The aim is to determine at which share of Te replaced by Se the mean nearest-neighbour distance of Cd5HgTe3S3 (Pm) reaches 2.574 Å, within 0.002 Å. This is addressed with calculations at the revPBE+D3(BJ) level in SIESTA 5.4.2. Calculations are available only at 0, 33.3, 66.7 and 100 %.

A first calculation at 100 % yields 2.562 Å.

A value that is too low at the very edge of the range leaves only one direction open. Accordingly, 33.3 % is tried next, with a result of 2.586 Å.

A linear estimate from the last two runs places the target at about 67 %. The run is made at 66.7 %, the nearest available setting, and gives 2.573 Å.

With this result inside the tolerance, the search is complete after three runs.